Using the unnamed code with rVV10, we calculate the volume per atom of 15 crystals that contain selenium, one at a time, until one reaches 18.995 Å³ within 0.500 Å³.

The mean atomic mass is already known for each candidate and is listed below.

```
candidate      structure  mean atomic mass (u)
Sn3TeSe5              R3                    98
Sc2Ge2Se5          P-3m1                    70
Re2W2Se7S             Pm                   110
HfPdSe4             P2/m                   100
Mo3Se2S4           P-3m1                    64
GaGeBi3Se7          P3m1                   110
H4SeCN2          P-42_1m                    15
Pt3Te2Se4           P3m1                   128
NbW2MoSe8          P-6m2                    99
GeSnSb4Te4Se4         Cm                   107
HfSnSe2S2           P3m1                    87
NbMo3Se8            Pmm2                    84
Nb4Te7Se              Pm                   112
BiSb5Te6Se3           Cm                   121
Bi2TeSe2             R3m                   141
```

Since earlier results for crystals that contain selenium mostly pair a higher mean atomic mass with a larger volume per atom, we choose candidates accordingly.

1. Our first calculation, for HfPdSe4, yields 23.740 Å³.
2. To bring the value down, the search moves to a lower mean atomic mass and takes Sc2Ge2Se5 (70 u), which gives 24.379 Å³.
3. For Sc2Ge2Se5, the value went the wrong way despite its mean atomic mass, which shows that other factors matter too. The search goes on. To bring the value down, the search moves to a lower mean atomic mass and takes H4SeCN2 (15 u), which gives 13.701 Å³.
4. The value is too low, and Mo3Se2S4, having a higher mean atomic mass of 64 u, is therefore examined. It gives 19.328 Å³.

The calculation for Mo3Se2S4 gives 19.328 Å³ and meets the target, so the search ends after four runs.